Pressure as a handle on the minimum direct gap of Na2O (antifluorite)

Which pressure gives Na2O (antifluorite) a minimum direct gap of 2.565 eV, within 0.040 eV? Calculations with PBEsol in VASP will tell us. Before guessing, remember that the setting can only be 0, 5, 10 and 15 GPa, because those are the runs we are able to do.

Our first run is at 0 GPa, and it returns 1.951 eV. Look at where we started: an end of the range, and the value was already too low. Only one direction is left, so we go to 10 GPa, which gives 2.563 eV. That is within the tolerance, so we stop.